The task is to find a crystal among 10 crystals of space group P4/mmm whose longitudinal speed of sound is 3.872 km/s. A deviation of 0.100 km/s is allowed. We calculate one candidate after another with LDA in CP2K. The mean atomic mass is already known for each candidate. The table lists it.

```json
[
  {"candidate": "GeSnTe2", "mean atomic mass (u)": 111.6},
  {"candidate": "GaInSe2", "mean atomic mass (u)": 85.6},
  {"candidate": "GeSnS2", "mean atomic mass (u)": 63.9},
  {"candidate": "ZnSnTeSe", "mean atomic mass (u)": 97.7},
  {"candidate": "Ti2CN", "mean atomic mass (u)": 30.4},
  {"candidate": "Al3Cu", "mean atomic mass (u)": 36.1},
  {"candidate": "CdSnTeSe", "mean atomic mass (u)": 109.4},
  {"candidate": "ScInN2", "mean atomic mass (u)": 46.9},
  {"candidate": "Zn2Sn2TeSe3", "mean atomic mass (u)": 91.6},
  {"candidate": "GeSnSe2", "mean atomic mass (u)": 87.3}
]
```

For crystals of space group P4/mmm, earlier results link two properties. A higher mean atomic mass mostly comes with a lower longitudinal speed of sound. We pick candidates with this in mind.

The first candidate is Al3Cu. Its longitudinal speed of sound comes out as 6.407 km/s. This is too high. So we pick a crystal with a higher mean atomic mass: GaInSe2, with 85.6 u. It gives 3.991 km/s. A straight line through the last two results puts the target at a mean atomic mass of about 88.0 u. Of the remaining candidates, GeSnSe2 comes nearest, with 87.3 u. It gives 4.409 km/s. Against the rule of thumb, GeSnSe2 moved the result away from the target. So the mean atomic mass does not explain everything. The search continues. We are above the target. Next is Zn2Sn2TeSe3, with a higher mean atomic mass of 91.6 u. Its result is 4.048 km/s. The result is above the target. The next candidate should have a higher mean atomic mass. We take ZnSnTeSe, whose mean atomic mass is 97.7 u. It gives 3.849 km/s. This is the crystal we were looking for. The search stops here.